The aim is to find the biaxial strain in the (0001) plane at which the density of Hf3P2S3 (P-62m) reaches 7.259 g/cm³, to within 0.008 g/cm³. The density is calculated with PBE in GPAW 26.7.0. Calculations are available only at the following settings: -0.5, 0, +0.5 and +1 %.

The first setting tried is 0 %, and the value there is 7.372 g/cm³.

The next run uses +1 % and gives 7.263 g/cm³. This choice follows from the value so far being too high, since stretching a crystal usually lowers its density.

The result agrees with the target of 7.259 g/cm³ within the tolerance, so the search stops here.